The question was at which biaxial strain in the (001) plane YSc4InN6 (Amm2) would have an in-plane stress of -2.52 GPa, to within 0.50 GPa. Calculations with PBEsol in GPAW were used to answer it. We were able to run the calculations at -2.4, -1.2, +1.2 and +2.4 % and at no other settings.

I started at +2.4 %, which gave 4.39 GPa.

At this point the value was too high. From physics, more stretching needs more tensile stress. Following this, -1.2 % was run next and gave -2.60 GPa.

This result was close enough to the target of -2.52 GPa, and the search was stopped after two runs.

Interpolating between the runs, exactly -2.52 GPa would have been reached at about -1.16 %.